At which biaxial strain in the (11-20) plane does the maximum zone-centre phonon frequency without LO shift of InCuO2 (R-3m) come to 628.59 cm⁻¹, within 3.00 cm⁻¹? We find out with PBEsol+D3 in SIESTA. Only a fixed set of settings is available: -1.6, -0.8, 0, +0.8 and +1.6 %.

At 0 % the calculation gives 658.86 cm⁻¹. The result lies too high. A single run cannot show the trend. We test -1.6 % and get 692.23 cm⁻¹. The linear estimate from the last two runs is about +1.45 %. The nearest setting we can use is +1.6 %. The result is 626.62 cm⁻¹. We are within the tolerance now, and the search stops after three runs.